### Identifying a crystal of suitable band gap among crystals that contain tin

Among 10 crystals that contain tin, the aim is to find one whose band gap equals 2.0 eV to within 0.1 eV. Candidates are calculated one after another with PBEsol in GPAW 26.7.0 with local orbitals. Before these calculations, all structures were relaxed with HSE06. The candidates and their known mean atomic mass are listed in the table below.

| candidate | structure | mean atomic mass (u) |
|---|---|---|
| Si2SnO6 | C222 | 30.1 |
| ZnIn2SnP4 | Pmm2 | 67.2 |
| SnO2 | P6_222 | 50.2 |
| ZnSnP2 | I-42d | 61.5 |
| MgSn2SeS2 | I4/mmm | 67.5 |
| ZnSnAs2 | I-42d | 83.5 |
| ZnIn2SnP4 | Amm2 | 67.2 |
| ZnSnAsP | I2_12_12_1 | 72.5 |
| Cu2ZnSnS4 | I-4 | 54.9 |
| Zn2Cu4GeSnSe8 | C2 | 75.5 |

Within crystals that contain tin, earlier results link a higher mean atomic mass to a smaller value of band gap in most cases. The candidates are chosen accordingly.

For ZnSnP2, the first candidate, the calculation gives 0.8 eV.

This result is too low, so the next candidate has a lower mean atomic mass: SnO2, with 50.2 u. It gives 2.0 eV.

With this result the search for a crystal matching 2.0 eV is complete.